Exercise: which of 13 crystals that contain sodium has a mean nearest-neighbour distance of 2.73 Å, within 0.05 Å? The mean nearest-neighbour distance is calculated one candidate at a time with PBE in VASP 6.6.1.

Known values of the mean atomic mass for the candidates are as follows.

| candidate | mean atomic mass (u) |
|---|---|
| NaLiNb2Se6 (R3) | 69 |
| NaBiTeSe (P3m1) | 110 |
| RbNa3Mg4F12 (Im-3m) | 24 |
| NaSbO2 (C2/c) | 44 |
| Na5Sb5P6H2 (Cm) | 51 |
| Na5SrCaP3 (I-4m2) | 34 |
| NaMgBO3 (C2/c) | 18 |
| NaEuZn2 (P4/mmm) | 76 |
| NaAg4Sb2 (R-3m) | 100 |
| Cs2Na2PBr (P4mm) | 70 |
| NaLaHf2S6 (Amm2) | 71 |
| Na2IrO3 (C2/m) | 48 |
| NaSc2CuO4 (C2/m) | 30 |

The choice is guided by a trend seen in earlier results for crystals that contain sodium: a higher mean atomic mass mostly comes with a larger mean nearest-neighbour distance.

Start with Na5Sb5P6H2. The result is 2.47 Å.

This is too low, so a crystal with a higher mean atomic mass is tried next: NaLiNb2Se6, whose mean atomic mass is 69 u. It gives 2.51 Å.

The result is below target, so a higher mean atomic mass is called for. NaEuZn2 has 76 u and comes out at 3.19 Å.

Linear estimate from the last two points: a mean atomic mass of about 71 u. The closest remaining candidate is NaLaHf2S6, at 71 u, which gives 2.55 Å.

The search for a crystal with 2.73 Å ends without a match. The rule and the results so far place the required mean atomic mass between 71 u and 76 u. No untried candidate has mean atomic mass in this range. The closest of the computed values was that of NaLaHf2S6, namely 2.55 Å.